Among 10 crystals that contain indium, a crystal with an effective electron mass of 0.087 mₑ, within 0.020 mₑ, is sought. Each candidate is calculated in turn with r2SCAN using the unnamed code.

The minimum direct gap of each candidate is known from earlier calculations and is listed below.

| candidate | minimum direct gap (eV) |
|---|---|
| Al2Ga2InAs5 (Imm2) | 1.2 |
| ScInW2O8 (P-3m1) | 3.6 |
| YGaIn2O6 (P-6m2) | 2.3 |
| In2Ag2IBr2Cl (P4mm) | 2.0 |
| In3BiS6 (P2_1/m) | 2.0 |
| LiIn2AgS4 (I-4) | 1.7 |
| AlIn5AsP5 (P3m1) | 0.9 |
| ScAlInN3 (P3m1) | 2.2 |
| AlIn4Sb5 (Cm) | 0.4 |
| Y3In2N5 (Immm) | 1.3 |

Among crystals that contain indium, those with a larger minimum direct gap have mostly had a larger effective electron mass in earlier results, and the search uses this as a guide.

1. Candidate 1 is YGaIn2O6, and the result is 0.245 mₑ.
2. Since the value exceeds the target, a crystal with a smaller minimum direct gap is chosen next. This is In2Ag2IBr2Cl, at 2.0 eV, which gives 0.428 mₑ.
3. Contrary to expectation, In2Ag2IBr2Cl gave a result further from the target, so the minimum direct gap is not the sole determinant. The search proceeds. Since the value exceeds the target, a crystal with a smaller minimum direct gap is chosen next. This is Al2Ga2InAs5, at 1.2 eV, which gives 0.081 mₑ.

The search ends here, since this crystal meets the target within the tolerance.